Which of 8 crystals that contain zinc has a band gap of 2.006 eV, within 0.070 eV? Runs with WC in GPAW test one candidate at a time. Before these calculations, the structures had been relaxed with r2SCAN. Known mean atomic mass of the candidates:

```
candidate,structure,mean atomic mass (u)
ZnGeN2,Pna2_1,41.5
Zn2HgS3,P3m1,71.3
Mg2ZnCdTeSO2,Pm,52.3
Zn2Ge2Pb,I4/mmm,96.6
Zn2SeS,P3m1,60.4
MgZnO2,Pmc2_1,30.4
MgZn4CdTe6,Cm,97.0
Zn4AlInO7,P6_3/mmc,39.6
```

Guide for the search: in earlier results for crystals that contain zinc, the band gap is mostly smaller where the mean atomic mass is higher. First candidate: Zn4AlInO7. Its band gap comes out at 1.226 eV. Below the target. Next candidate: MgZnO2, with a lower mean atomic mass of 30.4 u. Result: 2.039 eV. The candidate MgZnO2 gives 2.039 eV, which meets the target of 2.006 eV. The search used two runs.